At which strain along [001] under uniaxial stress does CoSi (P2_13) have a mean nearest-neighbour distance of 2.3026 Å, within 0.0010 Å? We answer this question with PBEsol calculations in GPAW. Our runs are limited to the settings -3, -2, -1 and 0 %.

At 0 %, our first run yields 2.3050 Å.

So far the result is too high. We know that stretching a crystal usually moves its atoms apart. This points to -1 %, which yields 2.3021 Å.

The search stops here, with two runs in total, because this value matches 2.3026 Å closely enough.

If we interpolate between the runs, we find that exactly 2.3026 Å lies at about -0.83 %.